For Zr3HfNb2N6 (P3m1), we look for the biaxial strain in the (0001) plane that gives a mean nearest-neighbour distance of 2.2417 Å, accepting a deviation of 0.0008 Å. The runs are done with the unnamed plane-wave code at the PBEsol level. The runs can only be carried out at the following settings: -1, -0.5, 0, +0.5 and +1 %.

The first run, at 0 %, gives 2.2331 Å.

Known from physics: stretching a crystal usually moves its atoms apart. With the current value too low, the search moves to +1 % and obtains 2.2414 Å. Since this value is within the tolerance, we stop here, after two runs.